The question is which of 12 crystals that contain oxygen has a band gap of 4.64 eV, within 0.40 eV. It is answered by calculating the band gap of the candidates one by one, with HISS in the unnamed code. A different method, r2SCAN, had been used to relax the crystal structures before these calculations were made. Before the search is started, the mean atomic mass is known for every candidate, as shown below.

| candidate | structure | mean atomic mass (u) |
|---|---|---|
| SiO2 | rutile | 20.03 |
| Ba2TiRuO6 | P4/mmm | 51.96 |
| Mg2ZnCdO4 | P3m1 | 36.30 |
| Ba2ScTiO6 | Fm-3m | 46.35 |
| KIO3 | P6_3 | 42.80 |
| Ba2ScZrO6 | Fm-3m | 50.68 |
| TiO2 | I4_1/amd | 26.62 |
| BaTiO3 | R3m | 46.64 |
| Al2O3 | R-3c | 20.39 |
| Ba2ScSnO6 | Fm-3m | 53.43 |
| MgSn2O3 | P3m1 | 51.62 |
| ZrHf3O8 | Amm2 | 62.89 |

From earlier results it is known that, for crystals that contain oxygen, the band gap is mostly smaller when the mean atomic mass is higher. This rule, which is limited to crystals that contain oxygen, is followed here.

A value of 0.00 eV is obtained for Ba2ScTiO6, the first candidate.

A lower mean atomic mass should bring the value up, so TiO2 is chosen, with 26.62 u. Its result is 4.39 eV.

With this crystal the target is reached, so no further candidates need to be calculated.